Using PBE in the unnamed code, I searched for the share of Sc replaced by Y at which ScAuSn (half-Heusler) has a lattice parameter a of 6.5722 Å, within 0.0030 Å. The available runs are at 0, 6.25, 12.5 and 25 %, and computing at any other setting was not possible.

The first run, at 12.5 %, gives 6.5421 Å.

To see which way to go from a value that is too low, a second run at 0 % is needed. It gives 6.5123 Å.

Linearly, the last two runs point to about 25.1 %. I used 25 %, the nearest setting, and got 6.5725 Å.

That is within tolerance of the target, so the search stops here.